Matching a target effective electron mass within a set of crystals that contain gallium

This search examines 12 crystals that contain gallium for an effective electron mass of 0.37 mₑ, with a tolerance of 0.01 mₑ. Each candidate is calculated individually with PBEsol, using Quantum ESPRESSO. Values of the band gap from earlier calculations are listed below for all candidates.

```json
[
  {"candidate": "ScAl4GaIn2O12", "structure": "P1", "band gap (eV)": 3.14},
  {"candidate": "BaGa2O4", "structure": "Cc", "band gap (eV)": 3.04},
  {"candidate": "GaAgO2", "structure": "P6_3/mmc", "band gap (eV)": 0.70},
  {"candidate": "Ga5InP6", "structure": "Cm", "band gap (eV)": 1.12},
  {"candidate": "YAl4GaN6", "structure": "Cm", "band gap (eV)": 2.72},
  {"candidate": "Al2Ga2InAs3P2", "structure": "Pm", "band gap (eV)": 0.74},
  {"candidate": "Y2GaN3", "structure": "I4/mmm", "band gap (eV)": 0.60},
  {"candidate": "La2AlGaO6", "structure": "P4/mcc", "band gap (eV)": 3.42},
  {"candidate": "ScAl4Ga3N8", "structure": "Pm", "band gap (eV)": 3.01},
  {"candidate": "Ga2O3", "structure": "C2/m", "band gap (eV)": 2.23},
  {"candidate": "AlGa4As5", "structure": "I-4", "band gap (eV)": 0.63},
  {"candidate": "ScAl2GaN4", "structure": "P-42m", "band gap (eV)": 2.96}
]
```

The choice of candidates is guided by earlier results for crystals that contain gallium, in which a larger band gap mostly accompanies a larger effective electron mass.

The first candidate is YAl4GaN6, with a calculated effective electron mass of 0.27 mₑ. The value is below the target. A larger band gap is therefore sought, and La2AlGaO6 (3.42 eV) is calculated next, giving 0.59 mₑ. The last two results, joined by a straight line, point to a band gap of about 2.94 eV. Calculation for the nearest remaining candidate, ScAl2GaN4 with 2.96 eV, returns 0.31 mₑ. Drawing a straight line through the two most recent results, one expects the target at a band gap of roughly 3.06 eV. Among those left, BaGa2O4 (3.04 eV) is nearest, and its result is 0.36 mₑ. It is thus the crystal that was sought, and the search ends here.